**Identifying a crystal among crystals of space group C2/m with a required minimum direct gap**

Among 9 crystals of space group C2/m, a crystal with a minimum direct gap of 2.17 eV, within 0.08 eV, is sought. The candidates are calculated individually with LDA in Quantum ESPRESSO. The crystal structures had been relaxed beforehand with PBE+D3(BJ). The table below gives the known mean atomic mass for every candidate.

\begin{tabular}{lr}
\hline
candidate & mean atomic mass (u) \\
\hline
AsPS3 & 40.4 \\
NiPtO4 & 53.0 \\
AsPSe3 & 68.6 \\
MgCdS10 & 38.1 \\
ZnPS3 & 38.5 \\
B2PN & 16.7 \\
AlCl3 & 33.3 \\
AsPTe3 & 97.7 \\
MgZnS10 & 34.2 \\
\hline
\end{tabular}

The selection is guided by a trend seen in earlier results for crystals of space group C2/m: those with a higher mean atomic mass tend to have a smaller minimum direct gap.

AsPSe3 is calculated first. Its minimum direct gap is 0.31 eV. The result is too low, so a crystal with a lower mean atomic mass is taken next: ZnPS3, with a mean atomic mass of 38.5 u. It gives 2.21 eV. With this result inside the tolerance, the crystal is identified and the search stops.